Which of 13 crystals that contain platinum has a minimum direct gap of 1.493 eV, within 0.060 eV? The minimum direct gap is calculated with PBE in the unnamed plane-wave code, one candidate at a time.

For each candidate the formation energy is already known from earlier calculations:

| candidate | formation energy (eV/atom) |
|---|---|
| Rb2PtC2 (P-3m1) | -0.13 |
| Ag2PtF6 (P-3m1) | -1.20 |
| Cs2PtF6 (P-3m1) | -2.18 |
| PtP2 (Pa-3) | -0.72 |
| K2PtC2 (P-3m1) | -0.16 |
| ZrPtSn (half-Heusler) | -1.03 |
| HfPtSi (half-Heusler) | -0.99 |
| CsKPtBr3Cl3 (R3m) | -1.20 |
| CsTlPtBr3Cl3 (R3m) | -0.99 |
| CsRbPtBr3Cl3 (R3m) | -1.22 |
| Na2PtC2 (P-3m1) | -0.12 |
| TiPtSi (half-Heusler) | -0.95 |
| HfPtSe2S2 (Imm2) | -0.83 |

Earlier results for crystals that contain platinum show that those with a higher formation energy mostly have a smaller minimum direct gap. This guides the choice. For the first candidate, K2PtC2, the calculation gives 0.955 eV. Since the value is too low, we choose PtP2, whose formation energy is lower, at -0.72 eV/atom. Its result is 1.488 eV. Its value matches the target of 1.493 eV within the tolerance, and the search stops after two runs.